Problem: at which biaxial strain in the (001) plane does the band gap of Na2SO4 (Fddd) reach 4.972 eV, within 0.020 eV? Calculations with PBEsol in Quantum ESPRESSO answer this. Runs can be done only at -1.5, 0, +1.5 and +3 %.

A first calculation at 0 % yields 5.068 eV.

Since the value is too high and a single run gives no direction, a second run follows at +3 %, with 4.868 eV.

Drawing a straight line through the last two results puts the target at about +1.4 %, so +1.5 % is run next and gives 4.967 eV.

Here the result meets the target of 4.972 eV within the tolerance, and the search is finished.